For ZrO2 (P4_2/nmc), the pressure is to be found at which the lattice parameter c equals 5.0231 Å within 0.0100 Å. Runs are made with r2SCAN in VASP 6.6.1. Only the settings 0, 5, 10, 15 and 20 GPa can be used for runs.

The initial run is carried out at 0 GPa and gives 5.2255 Å. So far the value is too high. It is known that pressure usually shortens the lattice parameters, and the search is therefore moved to 10 GPa, where 5.1079 Å results. From a straight line through the two latest points, the target is expected at about 17.2 GPa. A run at 15 GPa, the nearest possible setting, gives 5.0619 Å. A straight line through the last two runs reaches the target at about 19.2 GPa. The nearest available setting, 20 GPa, gives 5.0211 Å. With this result inside the tolerance, the search is complete after four runs.

All runs are summarised in the following table, in chronological order.

```
pressure (GPa)   c (Å)
0               5.2255
10              5.1079
15              5.0619
20              5.0211
```